The task is to find the pressure that brings the lattice parameter a of CaO (rock salt) to 4.721 Å, within 0.005 Å, using PBE+D3(BJ) in SIESTA 5.4.2. Before guessing, remember that the setting can only be 0, 3, 6 and 9 GPa, because those are the runs we are able to do.

Starting with 0 GPa, the result is 4.795 Å. We are too high at this point. The physics helps here: pressure usually shortens the lattice parameters. So we move to 3 GPa, and that gives 4.755 Å.

If the change were linear, the target would be at about 5.5 GPa. Nearest to that is 6 GPa, and the run there gives 4.720 Å. So we are within the tolerance of the target and can stop here.